The question for ScInN2 (R-3m) is which biaxial strain in the (0001) plane puts its volume per atom at 12.01 Å³, allowing 0.03 Å³ either way. We find out with PBEsol calculations in GPAW. Calculations were possible only at 0, +1.2, +2.4 and +3.6 %.

We start at 0 %, which gives 11.81 Å³. The value so far is too low. Since stretching a crystal usually gives it more volume, the next setting should lie on the side that corrects this, so we try +2.4 %, which gives 12.22 Å³. The straight line through the last two points meets the target at roughly +1.2 %. At +1.2 %, the closest available setting, the result is 12.01 Å³. The result is within the tolerance, so the search is complete after three runs in total.